This search looks for the biaxial strain in the (010) plane that gives TiNbV2O8 (Pm) a density of 3.012 g/cm³, within 0.008 g/cm³. All runs use PBEsol in VASP 6.6.1. The available settings are -2, -1, 0, +1 and +2 %. No others can be run.

The first run is at 0 %. It gives 3.054 g/cm³.

Stretching a crystal usually lowers its density. The value so far is too high. So +2 % is tried next. It gives 2.974 g/cm³.

A straight line through the last two runs reaches the target at about +1.1 %. The nearest available setting is +1 %. It gives 3.013 g/cm³.

The value is within the tolerance. The target was 3.012 g/cm³. Runs made: three runs.

The runs described so far are collected in the table below, first to last.

```
strain (%)  density (g/cm³)
0                     3.054
2                     2.974
1                     3.013
```